**Screening crystals that contain sulfur for a given maximum zone-centre phonon frequency without LO shift**

The aim is to find, among 17 crystals that contain sulfur, one with a maximum zone-centre phonon frequency without LO shift of 294.7 cm⁻¹ to within 9.0 cm⁻¹. Each candidate is calculated in turn with PBE in SIESTA. The table lists the mean nearest-neighbour distance for each candidate, taken from earlier calculations.

```
candidate          mean nearest-neighbour distance (Å)
MgS (zinc blende)                               2.4848
MgHgS2 (P4/mmm)                                 2.7276
CdHg2Te2S (Imm2)                                2.7465
ZnPb2Se2S (I-4m2)                               2.7215
ZnCdHgS3 (P3m1)                                 2.4771
ZnHgS2 (P4/mmm)                                 2.6891
Cd6SeS5 (P3m1)                                  2.5808
YTiSO2 (P4/mmm)                                 2.2017
LaS (rock salt)                                 2.9536
Cd2HgS3 (I-4m2)                                 2.5591
Zn4CdSe4S (R3m)                                 2.4596
InCdS2Br (C2/m)                                 2.6648
LiNbSO (Pmm2)                                   2.0905
RhS2 (rutile)                                   2.3530
Hg2SeS (P-4m2)                                  2.6368
TiMoS4 (Cmmm)                                   2.3815
Na5LiS6 (Amm2)                                  2.5214
```

In earlier results for crystals that contain sulfur, the mean nearest-neighbour distance and the maximum zone-centre phonon frequency without LO shift mostly moved in opposite directions, with a larger mean nearest-neighbour distance matching a lower maximum zone-centre phonon frequency without LO shift. This informs which candidate comes next.

First, ZnCdHgS3: the result is 315.6 cm⁻¹. This is too high, so the next candidate has a larger mean nearest-neighbour distance: Na5LiS6, with 2.5214 Å. It gives 444.0 cm⁻¹. Na5LiS6 did not follow the expected trend: its result lies further from the target. Other factors besides the mean nearest-neighbour distance matter, and the search continues. Since the value is above the target, we turn to LaS, with a larger mean nearest-neighbour distance of 2.9536 Å. It returns 254.6 cm⁻¹. This is too low, so the next candidate has a smaller mean nearest-neighbour distance: CdHg2Te2S, with 2.7465 Å. It gives 223.1 cm⁻¹. With CdHg2Te2S, the result moved away from the target despite its mean nearest-neighbour distance. The mean nearest-neighbour distance is therefore not all that counts, and we continue. Since the value is below the target, we turn to Cd6SeS5, with a smaller mean nearest-neighbour distance of 2.5808 Å. It returns 289.0 cm⁻¹. With this, the crystal that was looked for is found.